The transverse speed of sound of crystals of space group I4/mmm and the search for a prescribed value

A transverse speed of sound of 4.242 km/s, within 0.100 km/s, is to be found among 10 crystals of space group I4/mmm. Calculations with WC in SIESTA are carried out for one candidate at a time.

Values of the volume per atom are available from earlier calculations for all candidates and are summarised in the following table.

| candidate | volume per atom (Å³) |
|---|---|
| Y2GaN3 | 13.236 |
| WSi2 | 13.485 |
| Zr2N2O | 17.687 |
| BaAg2Se2 | 24.371 |
| BaLi2Se2 | 22.734 |
| BaAu2Se2 | 24.051 |
| Sn | 27.244 |
| NbSi2 | 14.589 |
| MoSi2 | 13.450 |
| BaCu2Se2 | 21.158 |

In earlier results for crystals of space group I4/mmm, the transverse speed of sound mostly falls as the volume per atom rises, a larger volume per atom going with a lower transverse speed of sound. This trend guides the selection. The calculation is first performed for BaLi2Se2, yielding a transverse speed of sound of 2.380 km/s. A crystal with a smaller volume per atom is needed because the last value is too low. The choice falls on Zr2N2O (volume per atom 17.687 Å³), which gives 2.919 km/s. The value is too low. The next candidate is therefore Y2GaN3, whose volume per atom is smaller, at 13.236 Å³, and for which 4.194 km/s is obtained. The result lies within the tolerance of the target, so this is the crystal that was looked for, and the search is concluded after three runs.